Finding the share of I replaced by Br that gives CsSnI3 (cubic perovskite) a target mean nearest-neighbour distance

The target is a mean nearest-neighbour distance of 3.169 Å (within 0.010 Å) for CsSnI3 (cubic perovskite). Calculations with rSCAN in VASP 6.6.1 locate the required share of I replaced by Br. We considered exclusively the values 0, 33.3, 66.7 and 100 %.

We start at 66.7 % and obtain 3.207 Å. The value exceeds the target. Since a single run gives no direction, we try 33.3 % next, obtaining 3.275 Å. From a straight line through the two latest results, the target lies near 85 %. We use 100 %, the closest setting, and obtain 3.162 Å. This lies within the tolerance of the target, so the search ends after three runs.